Calculations with r2SCAN+rVV10 in VASP are used to find a suitable biaxial strain in the (10-10) plane for SiC (wurtzite). The target is a density of 3.290 g/cm³. The tolerance is 0.005 g/cm³. Runs are possible only at the following settings: -1, -0.5, 0, +0.5 and +1 %.

The search starts at 0 %. The result is 3.233 g/cm³. The value so far is too low. Since stretching a crystal usually lowers its density, the next setting is taken from the side this points to. That setting is -1 %. It gives 3.288 g/cm³. The result is close enough to the target. The search finishes after two runs.